At what biaxial strain in the (001) plane would the Drude plasma energy of IrW (Pmma) reach 6.59 eV, within 0.01 eV? Calculations with PBEsol in VASP were used to find out. Only a fixed set of settings was available for the simulations: -0.75, 0, +0.75 and +1.5 %.

At 0 %, the starting point, the result was 6.68 eV. The value was above the target, but one run gave no direction, so the next was made at -0.75 %, giving 6.73 eV. According to a linear estimate from the last two points, the target lay at about +1.35 %. The run at +1.5 %, the nearest setting, gave 6.47 eV. A straight line through the last two runs reached the target at about +0.46 %. The nearest available setting was +0.75 %, which gave 6.59 eV. With that, the target of 6.59 eV was met, and the search stopped.